### Adjustment of strain along [111] under uniaxial stress to reach a set isotopically pure lattice thermal conductivity at 300 K for NaF (rock salt)

For NaF (rock salt), the strain along [111] under uniaxial stress giving an isotopically pure lattice thermal conductivity at 300 K of 15.56 W/(m K), to within 0.07 W/(m K), was sought through a series of calculations with PBEsol in Quantum ESPRESSO. Only the settings -1, 0, +1 and +2 % were open to calculation.

Starting at +1 %, the calculation returned 14.55 W/(m K).
The value lay below the target. Since a single run gave no direction, a second was made at +2 %, giving 13.42 W/(m K).
A straight line through the last two runs reached the target at about +0.1 %. The nearest available setting, 0 %, gave 15.35 W/(m K).
The change was in the right direction but too small. A run further along, at -1 %, gave 15.69 W/(m K).
-1 % and 0 % were neighbouring settings, and the target of 15.56 W/(m K) lay between their results, but neither result was within the tolerance. The closer one came from -1 %, with 15.69 W/(m K). A straight line between the two results reached 15.56 W/(m K) at about -0.6 %.